The question is which pressure brings the effective hole mass of Na3SbS3 (R3c) to 0.666 mₑ, within 0.030 mₑ. Calculations with GLLB-SC in GPAW 26.7.0 answer it. The structures were relaxed beforehand with PBEsol. Runs are possible only at 0, 2, 4 and 6 GPa.

The first run, at 0 GPa, gives 1.242 mₑ. The first setting lay at the edge of the range. The resulting value was too high. The search could only continue in one direction. It continued with 2 GPa. The value there is 0.893 mₑ. A straight line through the last two results points to roughly 3.3 GPa. The next run uses 4 GPa, the nearest setting. It yields 0.752 mₑ. The linear estimate from the last two runs is about 5.2 GPa. The closest setting on offer is 6 GPa. The result is 0.665 mₑ. This is close enough to 0.666 mₑ. The search is complete.

Run log, in order of execution:

| pressure (GPa) | hole mass (mₑ) |
|---|---|
| 0 | 1.242 |
| 2 | 0.893 |
| 4 | 0.752 |
| 6 | 0.665 |